## Worked solution: matching the lattice parameter a of ScAl2 (cubic Laves) by choice of pressure

Here I determine the pressure at which ScAl2 (cubic Laves) reaches a lattice parameter a of 7.48 Å, within 0.01 Å, by calculation with r2SCAN in GPAW. I can only carry out calculations at 0, 3, 6 and 9 GPa and at no other setting.

At 0 GPa I obtain 7.56 Å. The result is too high. I know that pressure usually shortens the lattice parameters, so the next setting is 3 GPa. It gives 7.48 Å. With this I have met the target of 7.48 Å after two runs.